Using PBEsol in VASP, we look for the biaxial strain in the (100) plane that gives Ti3NbO8 (C2/m) a strain normal to the plane of 3.09 %, within 0.30 %. Calculations are available only at the following settings: -2.4, -1.2, +1.2 and +2.4 %.

We begin at -1.2 % and obtain 1.53 %. It helps here to recall that a crystal that is stretched in a plane usually gets thinner across it. The value obtained so far is too low, so the next run uses -2.4 %, on the side this indicates, and yields 2.98 %. This lies within the tolerance of the target, so the search ends after two runs.